The question is which of 11 crystals that contain fluorine has a volume per atom of 7.39 Å³, to within 0.40 Å³. We answer it with r2SCAN calculations in VASP 6.6.1, one candidate at a time. Each candidate's mean atomic mass, known in advance, appears in the table below.

```
candidate         structure  mean atomic mass (u)
KBrF3                   R3m                  35.2
CaF2               fluorite                  26.0
BaF2               fluorite                  58.4
K2BrF                  R-3m                  44.3
GaF             zinc blende                  44.4
H3OF                   Pnma                   7.6
AgF               CsCl type                  63.4
NaHF2                  R-3m                  15.5
KCaF3      cubic perovskite                  27.2
SnF3                  Fm-3m                  43.9
MgScF3     cubic perovskite                  25.3
```

In earlier results for crystals that contain fluorine, the volume per atom is mostly larger where the mean atomic mass is higher. This guides which candidate we examine next.

1. We start with SnF3, whose volume per atom comes out at 20.60 Å³.
2. To bring the value down, we select H3OF, whose mean atomic mass of 7.6 u is lower, and obtain 7.50 Å³.

This crystal therefore matches the target of 7.39 Å³, and the search stops after two runs.